To find the share of Ge replaced by Si at which the density of Cu2Ge (P4/nmm) comes to 7.2 g/cm³ (within 0.1 g/cm³), I ran PBEsol calculations in GPAW. Runs were only possible at 0, 25, 50, 75 and 100 %, so the answer is limited to those points.

The first run, at 100 %, gives 6.8 g/cm³.
With the first run at the end of the range already too low, the search could only move one way. Running 50 % gave 7.5 g/cm³.
The last two results, joined by a straight line, hit the target at roughly 71 %. So next is 75 %, giving 7.2 g/cm³.
Close enough: the result is within tolerance, and three runs were needed in total.

If you want to check the numbers, every run is in the table below, in the order of the steps above.

```
share replaced (%)  density (g/cm³)
100                             6.8
50                              7.5
75                              7.2
```